Exercise: adjusting the strain along [1-100] under uniaxial stress to set the phonon-limited hole mobility at 300 K along the stress of AlN (wurtzite)

Using Quantum ESPRESSO with PBEsol, we search for the strain along [1-100] under uniaxial stress at which the phonon-limited hole mobility at 300 K along the stress of AlN (wurtzite) equals 24.2 cm²/(V s) within 0.8 cm²/(V s). The mobility also draws on other calculations: HSE06 bands from VASP, and GGA electron–phonon couplings from Quantum ESPRESSO. Calculations are possible at -1.2, 0, +1.2 and +2.4 %, but not at any setting in between.

The first run, at +1.2 %, gives 31.2 cm²/(V s). Since the value is too high and one run cannot indicate the direction, we try −1.2 % next. This gives 22.7 cm²/(V s). The results at −1.2 % and +1.2 % bracket the target. A run at 0 %, in between, gives 26.5 cm²/(V s). Although 24.2 cm²/(V s) falls between the results for −1.2 % and 0 %, neither is close enough, and there is no setting between them to try. We therefore report −1.2 %, at 22.7 cm²/(V s), as the closest. Interpolating linearly between the two suggests the target would be reached at about −0.7 %.

The table below lists every run described above, in the order in which they were carried out.

| strain (%) | phonon-limited hole mobility at 300 K along the stress (cm²/(V s)) |
|---|---|
| 1.2 | 31.2 |
| −1.2 | 22.7 |
| 0 | 26.5 |